Crystals that contain nitrogen: screening for a target minimum optical phonon frequency

We search 13 crystals that contain nitrogen for one with a minimum optical phonon frequency of 150.3 cm⁻¹, within 8.0 cm⁻¹, and calculate the minimum optical phonon frequency with PBE in ABINIT for one candidate at a time.

Each candidate comes with a known mean atomic mass, listed below.

| candidate | structure | mean atomic mass (u) |
|---|---|---|
| ScAl2GaN4 | P-42m | 28.08 |
| GaN | wurtzite | 41.87 |
| ScN | P6_3/mmc | 29.48 |
| InN | wurtzite | 64.41 |
| YSc2InN4 | P2/m | 43.71 |
| Ti3AlN | Pm-3m | 36.92 |
| Al2PN | P3m1 | 24.74 |
| Sc3AlN4 | Cmmm | 27.23 |
| HfNF | half-Heusler | 70.50 |
| AlBN2 | R3m | 16.45 |
| MgSnN2 | P3m1 | 42.76 |
| BN | wurtzite | 12.41 |
| CaCN2 | R-3m | 20.03 |

For crystals that contain nitrogen, earlier results show that the minimum optical phonon frequency mostly falls as the mean atomic mass rises, with a higher mean atomic mass giving a lower minimum optical phonon frequency. This steers the search. The search begins with CaCN2. Its minimum optical phonon frequency is 232.8 cm⁻¹. To bring the value down, we take Ti3AlN, a crystal with a higher mean atomic mass of 36.92 u. The result is 144.9 cm⁻¹. This is the crystal in question, and the search ends after two runs.